At what biaxial strain in its plane does the maximum zone-centre phonon frequency without LO shift of NbWTe4 (single layer) reach 249.39 cm⁻¹, within 0.60 cm⁻¹? We answer this with PET-OMat-S calculations in UPET. Pick from 0, +1, +2 and +3 %. Those are the only settings we can run.

We start at 0 %. The result is 256.97 cm⁻¹. Since the first setting was at the end of the list and gave a value that is too high, the remaining settings all lie on one side. We take +2 %. The result is 249.22 cm⁻¹.

That falls within the tolerance. We are done after two runs. For exactly 249.39 cm⁻¹, we would need about +1.96 %, by interpolation between the runs.